Search over strain along [001] under uniaxial stress for a chosen transverse strain of Mg7PbTe2Se6 (Amm2)

This search sought the strain along [001] under uniaxial stress giving Mg7PbTe2Se6 (Amm2) a transverse strain of -0.954 %, within 0.100 %. All runs used PBEsol with the unnamed code. Runs were possible only at -2.4, -1.2, +1.2 and +2.4 %.

At +1.2 %, the first run gave -0.512 %.

The value so far was too high. Since a crystal that is stretched in one direction usually shrinks across it, the next run used +2.4 %, which gave -1.016 %.

This was close enough to -0.954 % to end the search. In total it took two runs.

Between the runs, -0.954 % itself corresponded to about +2.25 %, by interpolation.